The aim is to find, among 9 films with (11-20) faces, one with an electron affinity of 2.98 eV (tolerance 0.09 eV). Candidates are calculated one by one using PBE in CP2K 2026.2.

Earlier calculations give the following values of band gap for the candidates:

| candidate | crystal structure | film | band gap (eV) |
|---|---|---|---|
| Sc2SeC(11-20) | R3m | 7.6 Å | 0.98 |
| In2PN(11-20) | P3m1 | 5.8 Å | 0.54 |
| ZnSiN2(11-20) | P3m1 | 9.2 Å | 1.16 |
| GaAlP2(11-20) | R3m | 3.9 Å | 2.10 |
| CuScO2(11-20) | P6_3/mmc | 4.9 Å | 1.96 |
| Ge3Sn(11-20) | P3m1 | 4.2 Å, H-capped | 2.43 |
| LiGaSe2(11-20) | R3m | 16.2 Å | 0.67 |
| ZnCd3Te2Se2(11-20) | P3m1 | 6.7 Å | 1.84 |
| AlBN2(11-20) | P3m1 | 7.1 Å | 2.54 |

Earlier work on films with (11-20) faces suggests that their band gaps and electron affinities mostly move in opposite directions, a larger band gap going with a smaller electron affinity. That guided the selection here.

ZnSiN2(11-20) is calculated first and gives 4.08 eV. The value is above the target, so GaAlP2(11-20) is chosen for its larger band gap of 2.10 eV. Its result is 3.81 eV. To bring the value down, a candidate with a larger band gap is needed. AlBN2(11-20), whose band gap is 2.54 eV, gives 2.48 eV. On a linear estimate the target corresponds to a band gap of about 2.37 eV. Among those left, Ge3Sn(11-20) lies closest with 2.43 eV. Its result is 2.98 eV. The search ends with this crystal, whose result is within the tolerance.